Calculations with LDA in the unnamed plane-wave code are performed on one candidate at a time to find which of 10 crystals that contain tin has a shear modulus of 69 GPa, within 5 GPa.

For each candidate, the mean nearest-neighbour distance obtained in earlier calculations is given in the table below.

| candidate | structure | mean nearest-neighbour distance (Å) |
|---|---|---|
| Si7SnC8 | F-43m | 1.889 |
| Ge3Sn4C | P-43m | 2.392 |
| YPdSn | half-Heusler | 2.811 |
| HfCd2SnO6 | C2/m | 2.063 |
| Li8SnO6 | P6_3cm | 1.909 |
| CuSnO2 | P4mm | 1.980 |
| Si3GeSnC3 | P3m1 | 1.944 |
| SiGe2SnO8 | Cmm2 | 1.834 |
| SiGeSn2O8 | Immm | 1.846 |
| Si3SnC4 | P-43m | 1.925 |

The choice of candidates was guided by earlier results for crystals that contain tin, according to which those with a larger mean nearest-neighbour distance mostly show a lower shear modulus.

1. The first candidate is Si3SnC4, for which a shear modulus of 153 GPa is obtained.
2. To lower the result, a crystal with a larger mean nearest-neighbour distance is selected: Ge3Sn4C (2.392 Å). Its calculation yields 34 GPa.
3. To raise the result, a crystal with a smaller mean nearest-neighbour distance is selected: HfCd2SnO6 (2.063 Å). Its calculation yields 60 GPa.
4. A straight line through the last two results places the target at a mean nearest-neighbour distance of about 1.949 Å. Of the remaining candidates, Si3GeSnC3 comes nearest (1.944 Å) and gives 68 GPa.

This crystal meets the target within the tolerance and is thus the one being looked for.